This search covers 9 crystals that contain oxygen. It seeks a band gap of 5.02 eV (tolerance 0.20 eV) and calculates it with LDA in SIESTA for one candidate at a time. Candidates and their formation energy, known from earlier calculations:

| candidate | structure | formation energy (eV/atom) |
|---|---|---|
| HfIrRu2O8 | C2/m | -1.97 |
| HgSO4 | F-43m | -1.04 |
| YTaO4 | P2/c | -3.75 |
| NbWO4 | Cmmm | -2.66 |
| HfO2 | C2/m | -3.92 |
| K2TaNbO6 | Fm-3m | -3.16 |
| HfGeO4 | Cmmm | -2.90 |
| ScTaNbAlO8 | Cm | -3.41 |
| Mg2ZnCdO4 | R-3m | -2.43 |

Earlier results show a pattern for crystals that contain oxygen. Those with a higher formation energy mostly have a smaller band gap, which guides the next pick. The first candidate is HfIrRu2O8. Its band gap comes out at 0.00 eV. To bring the value up, HfO2 follows, whose formation energy of -3.92 eV/atom is lower. Result: 4.90 eV. That matches the target of 5.02 eV, so this is the crystal sought. The search ends after two runs.